At which biaxial strain in the (010) plane does the strain normal to the plane of ZrNiGe2 (Pmn2_1) come to -1.1 %, within 0.2 %? Calculations with MACE-MPA-0 in MACE 0.3.16 are used to answer this. Only the settings -2, -1, +1 and +2 % were available for the runs.

At +2 %, the first run yields -2.3 %. With the value too low, the choice of the next setting follows from the fact that a crystal that is stretched in a plane usually gets thinner across it. It is -1 %, with a result of 1.3 %. The last two runs, joined by a straight line, point to about +1.0 %. The run is made at +1 %, the nearest available setting, with a result of -1.2 %. With this value inside the tolerance, the search stops after three runs.